### Finding a wanted formation energy among crystals of space group C2

The aim is to find which of 12 crystals of space group C2 has a formation energy of −1.259 eV/atom, within 0.100 eV/atom. The formation energy is calculated with optB88-vdW in SIESTA 5.4.2, one candidate at a time. The following table summarizes the mean nearest-neighbour distance of the candidates, as obtained in earlier calculations.

| candidate | mean nearest-neighbour distance (Å) |
|---|---|
| NaLiTaNbO6 | 2.011 |
| KLiTaNbO6 | 2.059 |
| SiSnPb2Cl12 | 2.462 |
| YInSi2O7 | 1.752 |
| MgV2ZnF10 | 1.933 |
| SnCO4 | 1.676 |
| Si5Sn7 | 2.590 |
| Ti2TaAl2W3 | 2.587 |
| TaNb2Al2W3 | 2.621 |
| TaAl2W3Mo2 | 2.587 |
| LiTaNbAgO6 | 2.014 |
| Si5Ge7 | 2.432 |

For crystals of space group C2, earlier results show a general trend: where the mean nearest-neighbour distance is larger, the formation energy is mostly higher. This trend guides the choice.

The calculation for YInSi2O7, the first candidate, gives −2.901 eV/atom.

This is too low, so the next candidate should have a larger mean nearest-neighbour distance: KLiTaNbO6, with 2.059 Å. It gives −2.891 eV/atom.

The result lies below the target, so the search turns to SiSnPb2Cl12, whose mean nearest-neighbour distance of 2.462 Å is larger. Its calculated value is −1.277 eV/atom.

That result is within the tolerance, so this is the crystal that was sought.